### Determination of the biaxial strain in the (001) plane yielding a specified in-plane stress for La2MgTiO6 (P2_1/c)

The question is at which biaxial strain in the (001) plane the in-plane stress of La2MgTiO6 (P2_1/c) comes to 7.910 GPa, within 0.800 GPa. It was answered by calculations with PET-MAD-S 1.6 using UPET. Calculations can be performed only at the following settings: -3, -1.5, +1.5 and +3 %.

The calculation at -1.5 %, the first of the series, gave -4.323 GPa. Because more stretching needs more tensile stress, a value that is too low indicates on which side the next setting should lie. Accordingly, +1.5 % was tried, with a result of 3.990 GPa.

By a linear estimate, the target is reached at about +2.9 %. The run at the nearest setting, +3 %, yielded 7.591 GPa. As this falls within the tolerance, no further settings were examined.